**The band gap of crystals of space group P6_3/mmc: picking a crystal that meets a target**

We are looking for a band gap of 3.31 eV, within 0.10 eV, among 8 crystals of space group P6_3/mmc. The band gap is calculated for one crystal at a time, with HSE06 in VASP. Keep in mind that the geometries come from an earlier relaxation with PBE. The candidates and their known mean atomic mass are as follows.

| candidate | mean atomic mass (u) |
|---|---|
| NaLiTe2 | 71 |
| SrTiO3 | 37 |
| AlCuO2 | 31 |
| AlAuO2 | 64 |
| LaScO3 | 46 |
| AlAgO2 | 42 |
| SrAuBi | 165 |
| HgTe | 164 |

This trend holds for crystals of space group P6_3/mmc in earlier results: a higher mean atomic mass mostly comes with a smaller band gap. It helps us decide which candidate to try.

We start with AlAuO2, which gives 1.73 eV.

Being below the target, the result points to a lower mean atomic mass. For AlCuO2 (mean atomic mass 31 u), the calculation gave 3.34 eV.

This crystal meets the target, and we have found it after two runs.